Here is how I found the thickness of a film with (110) faces at which ScAlN2 (P4/mmm) has a minimum direct gap of 1.013 eV, to within 0.020 eV. All runs were done with LDA in VASP 6.6.1. The crystal structures themselves had been relaxed beforehand with r2SCAN. The settings open to us are 6.4, 10.7, 15 and 19.3 Å, and no other values can be run.

I started at 19.3 Å and got 0.895 eV. Because the run at the end of the range already gave too low a value, the remaining candidates all lay on one side of it. Of those, 15 Å was next, and it gave 1.015 eV. Since this lies within the tolerance, the search was complete after two runs.